At which biaxial strain in the (0001) plane does the in-plane stress of WMoSe2S2 (P-6m2) come to 5.010 GPa, to within 0.700 GPa? Calculations with PBE+D3(BJ) in VASP are used to find out. Permitted settings for the runs: -3, -1.5, +1.5 and +3 %.

The search starts at +3 %, with a result of 6.943 GPa.
The current result is too high. Since more stretching needs more tensile stress, the next run uses +1.5 %, on the side this indicates. It gives 3.667 GPa.
The search ends without a match. Between the adjacent settings +1.5 % and +3 % the result crosses the target of 5.010 GPa, yet both results lie outside the tolerance. Best result: 3.667 GPa, at +1.5 %. Estimated setting for 5.010 GPa by linear interpolation: about +2.1 %.